## The minimum direct gap across crystals of space group I-42m and a match to the target

I went looking among 10 crystals of space group I-42m for one with a minimum direct gap of 0.964 eV (tolerance 0.070 eV), running VASP with PBE on one candidate after another.

Earlier calculations give the volume per atom for each candidate, as follows:

| candidate | volume per atom (Å³) |
|---|---|
| Mg2ZnCdS4 | 22.98 |
| Rb3NbTe4 | 57.72 |
| ZrHf2TiO8 | 11.15 |
| CrBi2O6 | 15.32 |
| Li3PS4 | 19.81 |
| Zn2InAgSe4 | 26.16 |
| Li3PTe4 | 30.01 |
| HfAg4S4 | 23.65 |
| Hf2InAgO6 | 12.93 |
| ZnGa2Se4 | 24.88 |

From what we already know about crystals of space group I-42m, a smaller minimum direct gap usually comes with a larger volume per atom. That guided the next pick.

I began with Mg2ZnCdS4 and found a minimum direct gap of 2.283 eV.

That was too high. I tried Li3PTe4 next, with a volume per atom of 30.01 Å³, which is larger, and found 1.029 eV.

So this one fits, and I did not need to look further.